The biaxial strain in the (0001) plane is varied until the mean nearest-neighbour distance of MgCdPI (P3m1) lies within 0.001 Å of 2.561 Å. The mean nearest-neighbour distance is obtained with r2SCAN+D3(BJ) in GPAW. Only the settings -1, -0.5, 0, +0.5 and +1 % are available for calculation.

Starting at +1 %, the result is 2.565 Å.

The last result was too high. The relevant physical fact is that stretching a crystal usually moves its atoms apart. Accordingly, 0 % was chosen next. This run gave 2.556 Å.

A linear estimate gives about +0.56 %. The nearest setting that can be used is +0.5 %. It gives 2.561 Å.

This result matches the target of 2.561 Å within the tolerance. The search ends here, after three runs.